The target is a density of states near the Fermi level of 0.797 states/eV per atom for MnCoNiPd (Pmm2), within 0.004 states/eV per atom. The setting to vary is biaxial strain in the (010) plane. Each run uses PBE in SIESTA 5.4.2. The settings at which a calculation may be performed are restricted to -1, 0, +1 and +2 %.

The search begins at 0 %. There the value is 0.732 states/eV per atom. The value is too low. With one run, the direction is open. A second run at +1 % yields 0.758 states/eV per atom. A straight line through the last two runs reaches the target at about +2.5 %. The nearest available setting is +2 %. It gives 0.795 states/eV per atom. The target is 0.797 states/eV per atom, and this is within the tolerance. We stop here.